We search 8 films with (11-20) faces that contain antimony for a surface energy of 0.519 J/m², allowing 0.030 J/m² either way. One candidate at a time, the surface energy is calculated with PBEsol in the unnamed plane-wave code.

Here are the values of mean nearest-neighbour distance for the candidates, known from earlier calculations.

| candidate | crystal structure | film | mean nearest-neighbour distance (Å) |
|---|---|---|---|
| Ni2SbAs(11-20) | P-6m2 | 11.3 Å | 2.4081 |
| GaInSb2(11-20) | P3m1 | 6.7 Å | 2.6842 |
| Al4GaSb5(11-20) | R3m | 4.3 Å | 2.6134 |
| AlIn2Sb2As(11-20) | P3m1 | 4.4 Å | 2.6086 |
| Al5SbAs3P(11-20) | R3m | 6.1 Å | 2.4367 |
| AlGa2InSb4(11-20) | R3m | 6.6 Å | 2.6713 |
| GaIn2Sb3(11-20) | P3m1 | 4.5 Å | 2.6981 |
| SrBiSbO6(11-20) | P312 | 8.2 Å | 2.0314 |

Among films with (11-20) faces that contain antimony, a larger mean nearest-neighbour distance usually goes with a lower surface energy, according to earlier results. This helps us decide which candidate to try next.

First up is Al5SbAs3P(11-20). Its surface energy is 0.792 J/m².

We are too high, which points to a crystal with a larger mean nearest-neighbour distance. With 2.6134 Å, Al4GaSb5(11-20) fits, and it gives 0.520 J/m².

This is the crystal that meets the target, found after two runs.